## Search over biaxial strain in the (110) plane for a wanted volume per atom of SiC (zinc blende)

The question was at which biaxial strain in the (110) plane the volume per atom of SiC (zinc blende) reaches 11.050 Å³, within 0.060 Å³. It was answered by calculations with RPBE in VASP. Runs can only be carried out at the following settings: 0, +1.5, +3 and +4.5 %.

At +1.5 %, the first run gave 10.917 Å³. The run so far gave a value that is too low, and stretching a crystal usually gives it more volume. This points towards +3 %, which was run next and gave 11.207 Å³. The target of 11.050 Å³ could not be met within the tolerance. It falls between the results for +1.5 % and +3 %, two neighbouring settings, and of these +1.5 % is closer, with 10.917 Å³. Interpolating linearly between the two results places the target at about +2.2 %.